The question is which pressure brings the mean nearest-neighbour distance of Y3TaO7 (Cmcm) to 2.067 Å within 0.004 Å. It is answered by runs with PET-OMat-S+D3(BJ) in UPET. Results can be obtained at 0, 4, 8 and 16 GPa only.

At 0 GPa, the first calculation gives 2.095 Å. So far the value is too high. It is known that pressure usually brings the atoms closer together. This points to 8 GPa as the next setting. The result is 2.074 Å. The result is still short of the target, though it moved the right way. The next run, at 16 GPa, gives 2.056 Å. Neither 8 GPa nor 16 GPa gives a result within the tolerance. They are neighbours, and 2.067 Å lies between their results. The nearest is 8 GPa, with 2.074 Å. A straight line between the two reaches the target at about 11.1 GPa.